The question is at which pressure the lattice parameter b of Ni3PtGe4 (Cmmm) comes to 11.7399 Å to within 0.0100 Å. It is answered by calculations with PBEsol in VASP 6.6.1. The available settings are limited to 0, 2, 4 and 6 GPa, and each run uses one of these.

Run 1, at 2 GPa, gives 11.7707 Å.

The current result is too high. It is known that pressure usually shortens the lattice parameters, so the search moves to 4 GPa, where the value is 11.7210 Å. At this point the search stops without success. The results for the adjacent settings 2 GPa and 4 GPa lie on either side of the target of 11.7399 Å, but neither is within the tolerance. Setting 4 GPa is the closer, with 11.7210 Å. Drawing a straight line between the two results gives about 3.2 GPa for the target.